We determine, through calculations with LDA in VASP, the strain along [001] under uniaxial stress at which the effective electron mass of Nb2O5 (C2/m) equals 0.648 mₑ within 0.009 mₑ. Only the settings -1.2, 0, +1.2 and +2.4 % were available for the calculations, and any answer must be drawn from them.

At 0 %, the initial run gives 0.528 mₑ. Since the value is too low and one point gives no direction, we try −1.2 % next, which yields 0.472 mₑ. A straight line through the last two runs reaches the target at about +2.6 %. The nearest available setting is +2.4 %, which gives 0.644 mₑ. The result falls within the tolerance, which ends the search after three runs.